A target band gap among crystals of three elements

Which of the 16 crystals of three elements has a band gap of 3.66 eV, within 0.10 eV? We calculate the band gap of one candidate after another with B3LYP in VASP. The calculations use crystal structures that had already been relaxed with another method, PBE. The table below gives the mean atomic mass of each candidate, which is already known.

```
candidate         structure  mean atomic mass (u)
SnSe2O6                Pa-3                 41.41
ScAl2N3              Cmc2_1                 23.49
GaAl3As4                 Pm                 56.29
MgZn4S5               I-4m2                 44.61
BaSnO3     cubic perovskite                 60.81
LaAgO2                 R-3m                 69.69
KNaSe          half-Heusler                 47.02
RbHO                 P2_1/m                 34.16
Zn4SnS5               I-4m2                 54.05
ScBiO3                 P3m1                 60.39
Al2InN3              Cmc2_1                 35.13
ScAlO3                 Pnma                 23.99
GaInP2                P-4m2                 61.62
BiVO4              I4_1/amd                 53.99
SnSiO4                F-43m                 35.13
VCu3Se4               P-43m                 69.68
```

Since earlier results for crystals of three elements show that a higher mean atomic mass mostly comes with a smaller band gap, we choose the next candidate with this in mind.

For the first candidate, GaInP2, the calculation gives 1.87 eV. That is too low, so the next candidate should have a lower mean atomic mass: MgZn4S5, with 44.61 u, which gives 3.67 eV. This is the crystal we were looking for, so the search ends here after two runs.